I search for the strain along [110] under uniaxial stress at which the volume per atom of W3MoO12 (I4mm) comes to 13.99 Å³, accepting a deviation of 0.01 Å³. Each run is an r2SCAN calculation in VASP. Runs are only possible at -2.4, -1.6, -0.8 and 0 %.

At 0 % I obtain 14.04 Å³. -1.6 % is the next setting I try, because the value is too high and stretching a crystal usually gives it more volume. It yields 13.98 Å³. With this I have met the target of 13.99 Å³ after two runs.